To find the share of S replaced by Se at which NaInS2 (R-3m) has a lattice parameter b of 3.979 Å (within 0.009 Å), I ran a series of PBEsol calculations in VASP. Calculations can only be run at the following settings: 0, 25, 75 and 100 %.

At 25 %, the calculation gives 3.845 Å. This falls short of the target. To find out which direction raises it, a second run at 0 % was made, giving 3.801 Å. The direction was wrong, so I tried 75 % on the other side instead, which gave 3.932 Å. Going further in the same direction, at 100 %, the result was 3.975 Å. This agrees with 3.979 Å within the tolerance, so no further runs are needed.

For completeness, the runs are listed here in the order in which they were done.

| share replaced (%) | b (Å) |
|---|---|
| 25 | 3.845 |
| 0 | 3.801 |
| 75 | 3.932 |
| 100 | 3.975 |